The question was at which biaxial strain in the (010) plane the minimum direct gap of TaBi2SbO8 (Cm) reached 3.068 eV, within 0.007 eV. We answered it with PBEsol calculations in VASP 6.6.1. The available settings were -0.75, 0, +0.75 and +1.5 %. No others could be used.

First we tried 0 %. That gave 2.949 eV. The result fell short. We needed a second point, so we ran at -0.75 %. The value was 2.933 eV. The last step went the wrong way. We crossed to the other side, to +0.75 %. It gave 2.997 eV. We had moved the right way, though not enough. A run at +1.5 % gave 3.070 eV. This lay within the tolerance of the target, so we stopped.